# Finding the strain along [0001] under uniaxial stress that gives Co7W3Mo3 (R3m) a chosen density

The strain along [0001] under uniaxial stress is varied until the density of Co7W3Mo3 (R3m), calculated with PBEsol in VASP 6.6.1, lies within 0.01 g/cm³ of 12.82 g/cm³. Calculations are available only at 0, +1, +2 and +3 %.

Starting at 0 %, the value is 12.96 g/cm³. The value so far is too high. Since stretching a crystal usually lowers its density, the next setting is +1 %, which gives 12.89 g/cm³. A straight line through the last two runs reaches the target at about +2.0 %. The nearest available setting, +2 %, gives 12.82 g/cm³. That is close enough to 12.82 g/cm³. The search needed three runs in all.